We sought the biaxial strain in the (001) plane at which the in-plane stress of Mg3TeC (Pm-3m) reached 1.292 GPa to within 0.300 GPa, using PBEsol+D3(BJ) calculations in SIESTA. Only the settings -1.6, -0.8, +0.8 and +1.6 % were accessible to the calculations.

A first run at -1.6 % gave -2.907 GPa. The value was too low. Since more stretching needs more tensile stress, the next run used +0.8 %, which gave 1.302 GPa. It was within the tolerance, so the search stopped there.